Which biaxial strain in the (110) plane brings the minimum direct gap of SrF2 (fluorite) to 6.855 eV? We accept anything within 0.010 eV. To find out, we run PBEsol in VASP. The catch is that runs exist for -1.2, 0, +1.2 and +2.4 % and for nothing in between.

First try: 0 %. That gives 6.947 eV. We are above the target. To learn which way to move, we run at -1.2 %. The result is 6.976 eV. That made things worse. So we try +1.2 % instead, going the other way. It gives 6.848 eV. That is close enough to the target. The search took three runs. For exactly 6.855 eV, interpolation between the runs points to about +1.12 %.